We want the biaxial strain in the (001) plane at which the mean nearest-neighbour distance of Co3Ni2Si10 (C2/m) comes to 2.245 Å, give or take 0.003 Å. Calculations with PBEsol in VASP should tell us. For this study, runs are limited to -4.5, -3, -1.5 and 0 %, with nothing in between.

First up is -3 %, giving 2.266 Å. So far the result is too high. We know that stretching a crystal usually moves its atoms apart, so that points to -4.5 % as the next setting. It gives 2.247 Å. That result is within the tolerance, which wraps up the search after two runs.